The aim is the share of Cs replaced by Rb at which CsH (rock salt) has a density of 3.1 g/cm³, to within 0.1 g/cm³. Calculations use SevenNet-0+D3(BJ) in SevenNet 0.13.0. The available settings are 0, 25, 50, 75 and 100 %. No other setting can be run.

The search begins at 0 %, with a result of 3.6 g/cm³.

The first run used the setting at one end of the range, and its result was too high. Only settings on one side remain, so the next run used 50 %, which gave 3.1 g/cm³.

This is within the tolerance. The search is complete after two runs.